The question is at what pressure the lattice parameter a of BaSrO2 (P4/mmm) reaches 3.74 Å, to within 0.01 Å. It is answered by calculations with PBEsol in Quantum ESPRESSO 7.5. Runs can only be done at 0, 3, 6 and 12 GPa. Nothing in between is available.

A first calculation at 6 GPa comes out at 3.70 Å. Because pressure usually shortens the lattice parameters, and the current value is too low, 0 GPa is the setting to try next. It gives 3.78 Å. On a straight line through the last two results, the target would lie at about 3.0 GPa. The nearest setting to hand is 3 GPa. It gives 3.74 Å. This meets the target of 3.74 Å to within the tolerance, and the search ends.